In this search, the setting that changes is the biaxial strain in the (010) plane, and the goal is an effective hole mass of 1.394 mₑ for TiO2 (Pbca), within 0.007 mₑ. All runs use PBEsol in VASP 6.6.1. It helps to keep in mind that the calculations cover just -1.6, -0.8, 0, +0.8 and +1.6 %, and nothing beyond these settings.

Starting at 0 %, the calculation returns 1.454 mₑ. The value is above the target, but from one run we cannot yet tell which way the setting should change. A second run at +1.6 % gives 1.534 mₑ.

The wrong direction, as it turned out. A run at -0.8 %, on the other side, yields 1.397 mₑ. That result lies within the tolerance, and the search ends here, after three runs.

Taken together, the runs described above look like this, listed in the order they were performed.

| strain (%) | hole mass (mₑ) |
|---|---|
| 0 | 1.454 |
| 1.6 | 1.534 |
| -0.8 | 1.397 |